### WSeS (P-6m2): density against biaxial strain in the (0001) plane

Search for the biaxial strain in the (0001) plane that brings the density of WSeS (P-6m2) to 8.15 g/cm³, within 0.03 g/cm³, using PET-OMat-S+D3(BJ) calculations in UPET. Only 0, +1.5, +3 and +4.5 % can be run, and nothing else is available.

First run at +1.5 %: 8.49 g/cm³. +3 % next, because the value is too high and stretching a crystal usually lowers its density. Result: 8.31 g/cm³. Drawing a straight line through the last two points puts the target near +4.3 %. The closest setting on offer is +4.5 %. Result: 8.14 g/cm³. This is close enough to 8.15 g/cm³, so the search ends here, after three runs.